# Searching crystals that contain oxygen for a chosen density

Here we look for a crystal with a density of 4.517 g/cm³, within 0.040 g/cm³, among 8 crystals that contain oxygen. One candidate at a time is calculated with MACE-MPA-0 using MACE 0.3.16. The following table shows the mean atomic mass of each candidate, known in advance.

| candidate | structure | mean atomic mass (u) |
|---|---|---|
| Ti3VO6 | R3 | 29 |
| CuSnO2 | I4mm | 54 |
| HfNb3O8 | Cmmm | 49 |
| AlGa3Cu4O8 | P-3m1 | 39 |
| SrRuO3 | P4/mbm | 47 |
| Mg5HgO6 | Cmmm | 35 |
| LaYAl2O6 | P4/mmm | 38 |
| RbNbO3 | Amm2 | 45 |

Among crystals that contain oxygen, those with a higher mean atomic mass have mostly shown a higher density in earlier results. That rule guides the choice here.

To start, we calculate LaYAl2O6 and obtain 5.870 g/cm³. Because the result is too high, we choose Ti3VO6, whose mean atomic mass of 29 u is lower. Its result is 4.512 g/cm³. This is the crystal we were looking for, so the search is finished.